Ba2IrO4 (I4/mmm): biaxial strain in the (001) plane required for a target density

Runs with HISS+SOC in the unnamed code are used to locate the biaxial strain in the (001) plane at which the density of Ba2IrO4 (I4/mmm) equals 8.260 g/cm³, within 0.020 g/cm³. Runs can be set up at -1, 0, +1 and +2 %. Intermediate settings are not possible.

First run at -1 %: 8.436 g/cm³. So far the value is too high. The next run uses +1 %, chosen because stretching a crystal usually lowers its density. It gives 8.215 g/cm³. Since the target falls between the results at -1 % and +1 %, the next run is at 0 %. It gives 8.323 g/cm³. The target 8.260 g/cm³ falls between the results of the neighbouring settings 0 % and +1 %. Neither is within tolerance. Best available: +1 %, 8.215 g/cm³. By linear interpolation the target would be reached near +0.6 %.